**Search for the biaxial strain in the (111) plane that gives Li2Se (antifluorite) a target in-plane stress**

Target: an in-plane stress of 0.869 GPa for Li2Se (antifluorite), within 0.200 GPa, reached by adjusting the biaxial strain in the (111) plane. Each run is a PBE+D3(BJ) calculation in Quantum ESPRESSO 7.5. No settings other than -2, -1, +1 and +2 % are available for runs.

First, -1 % is tried, giving -0.961 GPa. So far the result is too low. It is known that more stretching needs more tensile stress. The next setting was therefore +1 %, which gave 0.872 GPa. The target of 0.869 GPa is met within the tolerance. The search is complete after two runs.